For GaP (zinc blende), the lattice parameter a is to be brought to 5.4064 Å, within 0.0010 Å, by choosing the share of Ga replaced by Al. Calculations with LDA in CP2K 2026.2 at different settings settle the question. Calculations are available only at 0, 25, 50, 75 and 100 %, so the answer has to be chosen from among these settings.

The first run, at 0 %, gives 5.4027 Å. We started at one end of the available settings, and the value there is too low. Only the settings on the opposite side can help, so the next run uses 25 % and yields 5.4099 Å. Since no further setting lies between 0 % and 25 %, and neither of their results is within the tolerance of the target, no setting satisfies the condition. The closest is 25 %, which gives 5.4099 Å. Linear interpolation between the two results suggests that 5.4064 Å would be met at about 13 %.